Among 11 crystals of four elements, one with an effective hole mass of 0.372 mₑ, to within 0.040 mₑ, is sought. Each candidate is calculated in turn with PBEsol in GPAW 26.7.0. Below is the band gap of each candidate, taken from earlier calculations.

```
candidate	structure	band gap (eV)
ZnCdHg4Te6	C2	0.44
Cs2SnPbCl6	Fm-3m	1.08
Zn4TeSeS2	Pm	0.59
PbSbAsO6	P-31c	1.99
MnZnAl4Te8	C2	0.43
TiZn2GeO6	R3	2.55
Cd3HgSeS3	Pm	0.38
ScZn2CuS4	I-42m	1.58
SnPbBi2O6	R32	0.76
MgPb2Se2S	Immm	0.53
YScAg2H8	I-4	0.79
```

Earlier results for crystals of four elements show that those with a larger band gap mostly have a larger effective hole mass. This trend guided the choice of candidates.

First, PbSbAsO6 is calculated: 0.645 mₑ.

The target lies below this value, so ScZn2CuS4, at a smaller band gap of 1.58 eV, is calculated next: 1.063 mₑ.

The result for ScZn2CuS4 moved away from the target, against the rule of thumb. So the band gap is not all that counts, and the search goes on. With the value too high, the next candidate is YScAg2H8, with a smaller band gap (0.79 eV). It yields 0.358 mₑ.

The search ends with this crystal, which meets the target of 0.372 mₑ after three runs.